For ZnGeN2 (P2_1/c), the biaxial strain in the (001) plane is sought at which the density amounts to 5.487 g/cm³, with a tolerance of 0.010 g/cm³. Calculations with MACE-MPA-0 in MACE 0.3.16 serve to find it. The settings open to calculation are restricted to -1.5, -0.75, 0, +0.75 and +1.5 %.

The search is begun at 0 %, where 5.540 g/cm³ is obtained. The value obtained so far is too high. Since stretching a crystal usually lowers its density, the next run is made at +1.5 %, which gives 5.432 g/cm³. A linear estimate from the last two runs places the target at about +0.74 %. The run is therefore made at +0.75 %, the nearest available setting, and yields 5.486 g/cm³. This is within the tolerance, and the search ends.

A summary of every run described so far is provided below, with the runs listed in the order in which they were made.

| strain (%) | density (g/cm³) |
|---|---|
| 0 | 5.540 |
| 1.5 | 5.432 |
| 0.75 | 5.486 |